Hf5SiN8 (I-4): setting the volume per atom by pressure

The question is which pressure brings the volume per atom of Hf5SiN8 (I-4) to 12.27 Å³, within 0.06 Å³. Calculations with PET-MAD-S 1.6 in UPET answer it. The set of possible settings is limited to 0, 2, 4 and 8 GPa.

At 0 GPa, the first result is 12.80 Å³. So far the result is too high. Since pressure lowers the volume per atom, the next setting is 4 GPa. It gave 12.45 Å³. The result moved toward the target but did not reach it. A further step, to 8 GPa, gives 12.14 Å³. No setting meets the target. The neighbouring settings 4 GPa and 8 GPa bracket 12.27 Å³. Neither result is within the tolerance. The closer one is 8 GPa, at 12.14 Å³. A straight line between the two reaches 12.27 Å³ at about 6.3 GPa.